### Locating the biaxial strain in the (001) plane at which ZrSiS (P4/nmm) attains a prescribed density

Calculations with PBEsol in CP2K 2026.2 are used to determine the biaxial strain in the (001) plane at which ZrSiS (P4/nmm) attains a density of 5.15 g/cm³, to within 0.02 g/cm³. At our disposal are runs at the settings -2.4, -1.2, 0, +1.2 and +2.4 % and at no others, and it is within this set that the answer has to be found.

The first run, at 0 %, gives 5.04 g/cm³. It is known that stretching a crystal usually lowers its density. With the current value too low, this fixes the side on which the search must continue, and the run with −2.4 % returned 5.20 g/cm³. A linear estimate from the last two results places the target at about −1.7 %, so the next run is made at −1.2 %, the closest setting available, and gives 5.12 g/cm³. No available setting gives a result within the tolerance. The target 5.15 g/cm³ falls between the results for the neighbouring settings −2.4 % and −1.2 %, yet both remain too far from it. Of these, −1.2 % comes closest, at 5.12 g/cm³. Interpolating linearly between them, the target would be reached near −1.7 %.

The runs described above are collected in the following table in the order in which they were carried out.

```
strain (%)	density (g/cm³)
0	5.04
-2.4	5.20
-1.2	5.12
```